# Finding a target volume per atom among crystals of four elements

Using PBEsol in the unnamed plane-wave code, I calculate the volume per atom of 14 crystals of four elements one by one until one comes to 14.9 Å³, within 0.8 Å³. The mean atomic mass is known for all candidates. The table below shows it.

| candidate | mean atomic mass (u) |
|---|---|
| Zn5PbTe5Se (P3m1) | 104.3 |
| ZnHgPb2S4 (Cm) | 101.1 |
| GaTlCu2S4 (I-42m) | 66.2 |
| HfTi2VN4 (Pmm2) | 47.6 |
| GaIn2Sb2As (Imm2) | 103.0 |
| Lu6AlGaO12 (R-3) | 66.9 |
| GePbAsP (Cm) | 96.4 |
| ZnSnPbSe4 (I-4) | 101.0 |
| ZrHf2NbN4 (P4/mmm) | 74.6 |
| AlIn2As2P (Cm) | 72.9 |
| TiZnCu2S4 (I-4) | 46.1 |
| CrMoSe2C2 (P2/m) | 55.0 |
| AlGa3PN3 (Cm) | 38.6 |
| ZrFeN2Cl (F222) | 42.1 |

Among crystals of four elements, earlier results show that a higher mean atomic mass mostly comes with a larger volume per atom. So I use the mean atomic mass to decide which candidate to try.

Starting with GaIn2Sb2As, I find 30.3 Å³. I need a lower value, so I go to a crystal with a lower mean atomic mass. For CrMoSe2C2, with 55.0 u, I get 14.2 Å³. So this crystal is the one I wanted, and I stop here.